We want the density of ZrHfNbN3 (P-3m1) to come to 10.080 g/cm³, give or take 0.007 g/cm³, and we look for the strain along [11-20] under uniaxial stress that does this. Each run is a PET-OMAD-S calculation in UPET. Only -2, -1, 0, +1 and +2 % can be chosen as settings for a run.

At 0 %, the starting point, the result is 10.002 g/cm³.

The current value is too low, and since stretching a crystal usually lowers its density, we choose -1 % for the next run. It yields 10.041 g/cm³.

The linear estimate from the two latest results is about -2.0 %. The closest setting to that is -2 %, which gives 10.081 g/cm³.

This matches the target of 10.080 g/cm³ within the tolerance, so the search stops after three runs.